The volume per atom of crystals of three elements: locating a crystal with a wanted value

Here it is shown how one of 13 crystals of three elements can be found with a volume per atom within 0.60 Å³ of 28.39 Å³. Each calculation is made with PBE+U in VASP and covers a single candidate. Before the search is started, the mean atomic mass is known for every candidate, as shown below.

<table>
<tr><th>candidate</th><th>structure</th><th>mean atomic mass (u)</th></tr>
<tr><td>K2Mn4O7</td><td>P-31m</td><td>32</td></tr>
<tr><td>Cs6Mn2O5</td><td>P4_2/mnm</td><td>76</td></tr>
<tr><td>Cs3Fe2F9</td><td>P6_3/mmc</td><td>49</td></tr>
<tr><td>MnCdSe2</td><td>Cm</td><td>81</td></tr>
<tr><td>MnSbO3</td><td>C2/m</td><td>45</td></tr>
<tr><td>Ta2CoO6</td><td>P4_2/mnm</td><td>57</td></tr>
<tr><td>Na14Co2O9</td><td>P-3</td><td>23</td></tr>
<tr><td>Na4Mn2O5</td><td>Fddd</td><td>26</td></tr>
<tr><td>KFe2F6</td><td>C2/c</td><td>29</td></tr>
<tr><td>Gd5Al2Sb6</td><td>Pbam</td><td>121</td></tr>
<tr><td>KCo2F7</td><td>Cmmm</td><td>29</td></tr>
<tr><td>RbEuBr3</td><td>Cmcm</td><td>95</td></tr>
<tr><td>K3Mn2F9</td><td>P1</td><td>28</td></tr>
</table>

The choice of candidates can be guided by earlier results for crystals of three elements. In those, the volume per atom was mostly larger when the mean atomic mass was higher. A value of 11.77 Å³ is obtained for Ta2CoO6, the first candidate. A higher mean atomic mass should bring the value up, so Gd5Al2Sb6 is chosen, with 121 u. Its result is 28.34 Å³. This crystal is therefore the one that was looked for, and the search is complete.